# Matching a desired density of states near the Fermi level within crystals of space group Pmma

We search 9 crystals of space group Pmma for a density of states near the Fermi level of 0.586 states/eV per atom within 0.030 states/eV per atom. The density of states near the Fermi level of each candidate is calculated separately with r2SCAN+rVV10 in VASP. The geometries used here come from an earlier relaxation with r2SCAN. For all candidates, the mean atomic mass is known in advance, as listed below.

| candidate | mean atomic mass (u) |
|---|---|
| IrW | 188.03 |
| TiPd | 77.14 |
| Pt2SiGe | 122.72 |
| VPt | 123.01 |
| WMoN2 | 76.95 |
| BaCuO2 | 58.22 |
| IrMo | 144.09 |
| SiC | 20.05 |
| RhW | 143.38 |

We rely on a trend found in earlier results for crystals of space group Pmma. A higher mean atomic mass there mostly comes with a higher density of states near the Fermi level. This trend informs which candidate to try.

Starting with WMoN2, the result is 0.414 states/eV per atom.

Since the value is too low, Pt2SiGe is taken next for its higher mean atomic mass of 122.72 u. The result is 0.168 states/eV per atom.

The result for Pt2SiGe moved away from the target, against the rule of thumb. The mean atomic mass is therefore not all that counts. Since the value is too low, IrW is taken next for its higher mean atomic mass of 188.03 u. The result is 0.590 states/eV per atom.

The crystal therefore meets the target. No further candidates were examined.